Matching a target density among crystals of space group R3m

The task is to find, among 12 crystals of space group R3m, one with a density of 2.27 g/cm³ ± 0.30 g/cm³. Candidates are calculated one by one with r2SCAN in GPAW 26.7.0. Known beforehand is the mean atomic mass of every candidate:

| candidate | mean atomic mass (u) |
|---|---|
| KS3Br | 43 |
| ZnPbTeSe | 120 |
| Ge2SnPb | 118 |
| AlHgSbS | 95 |
| Tl3AsSe3 | 132 |
| ZrHfPb2O6 | 78 |
| InAuSe2 | 117 |
| ZrWSiC | 79 |
| RbS3Cl | 43 |
| AlCdAsSe | 73 |
| ZnBeTeS | 59 |
| TaCoSi2Ge2 | 74 |

Earlier results for crystals of space group R3m show that a higher mean atomic mass mostly goes with a higher density. This guides the choice among the candidates.

1. The first candidate is ZrWSiC. Its density comes out at 9.00 g/cm³.
2. The result lies above the target. Next is KS3Br, with a lower mean atomic mass of 43 u. It gives 2.21 g/cm³.

This crystal is the one sought. No further candidates need checking.